**Target ionisation energy across sheets that contain bismuth**

This search looks for an ionisation energy of 6.259 eV, within 0.080 eV, among 8 sheets that contain bismuth, calculating one candidate at a time with HSEsol in VASP 6.6.1. All calculations use structures previously relaxed with PBEsol.

For each candidate, the band gap from earlier calculations is as follows:

| candidate | band gap (eV) |
|---|---|
| Bi4Sb2Te9 | 1.2 |
| CdBi2S4 | 1.7 |
| AgBiCl4 | 2.9 |
| BiBr3 | 3.8 |
| PbBi2Te4 | 1.3 |
| KBiCl4 | 3.6 |
| Bi4Sb2S9 | 1.2 |
| Bi4Sb2Te4S5 | 1.0 |

Within sheets that contain bismuth, earlier results indicate that the ionisation energy is mostly higher where the band gap is larger. This guides which candidate comes next.

The first run, on KBiCl4, yields 8.133 eV.

Since the result lies above the target, PbBi2Te4 comes next, with a smaller band gap of 1.3 eV. Its value is 5.744 eV.

The last two results, joined by a straight line, place the target at a band gap of about 1.8 eV. CdBi2S4, at 1.7 eV, is nearest and gives 6.702 eV.

The search closes here. From the results and the rule used to pick candidates, the wanted band gap lies between 1.3 eV and 1.7 eV, and none of the untried crystals has a value in that range. Closest so far: CdBi2S4, with 6.702 eV.